At which pressure does the lattice parameter c of Sr2PtS2O2 (Imm2) reach 13.7840 Å, within 0.0200 Å? We answer this with PET-OMat-S calculations in UPET. For this question, the workflow performs runs at 0, 3, 6 and 9 GPa and at no intermediate setting.

Starting at 3 GPa, the calculation gives 14.0080 Å. Because pressure usually shortens the lattice parameters, a result that is too high points to 9 GPa as the next setting. That run gives 13.7781 Å. With the result inside the tolerance around the target of 13.7840 Å, the search finishes after two runs.